Finding the strain along [010] under uniaxial stress that gives Al5P4N (Imm2) a chosen volume per atom

For Al5P4N (Imm2), a volume per atom of 18.13 Å³ is targeted, with a tolerance of 0.01 Å³. The strain along [010] under uniaxial stress is varied, and each setting is calculated with PBE+D3 in SIESTA 5.4.2. Runs could be carried out at -1.6, -0.8, 0, +0.8 and +1.6 % and at no other setting.

The initial setting is +0.8 %. It gives 18.32 Å³. It is known that stretching a crystal usually gives it more volume. With the current value too high, this fixes the side on which the next setting lies. The run at 0 % gave 18.26 Å³. A straight line through the last two runs reaches the target at about -1.73 %. The nearest available setting is -1.6 %, which gives 18.13 Å³. This value is within the tolerance. The search ends after three runs.